At what pressure does the lattice parameter a of Si5Ge (Imm2) reach 3.815 Å within 0.004 Å? Runs with PBEsol in GPAW 26.7.0 settle this. Calculations are available only at 0, 2, 4, 6 and 8 GPa, so the answer must be chosen from these settings.

The first run, at 0 GPa, gives 3.876 Å.

Because pressure usually shortens the lattice parameters, a value that is too high calls for a move to 2 GPa. That setting gives 3.849 Å.

A straight line through the two latest results gives about 4.5 GPa for the target. The nearest available setting, 4 GPa, yields 3.824 Å.

A further step in the same direction, to 6 GPa, gives 3.802 Å, the last one having fallen short of the target.

The target of 3.815 Å falls between the results for the neighbouring settings 4 GPa and 6 GPa, yet both miss it by more than the tolerance. The nearest result is 3.824 Å for 4 GPa. Linear interpolation places the target at about 4.8 GPa.